Zr3HfO8 (P4/mmm): steering its density with the pressure

We look for the pressure that gives Zr3HfO8 (P4/mmm) a density of 7.582 g/cm³, within 0.008 g/cm³, using PET-OMAD-S+D3(BJ) calculations in UPET. The available runs cover 0, 1.5, 3, 4.5 and 6 GPa and nothing in between.

A first run at 3 GPa returns 7.664 g/cm³.

So far the result is too high, and pressure raises the density. That points the search toward 1.5 GPa, where the value becomes 7.622 g/cm³.

Treating the change between the last two runs as linear, we expect the target near 0.1 GPa. The run at 0 GPa, the nearest available, gives 7.580 g/cm³.

The value meets the target of 7.582 g/cm³ within the tolerance. The search is complete after three runs.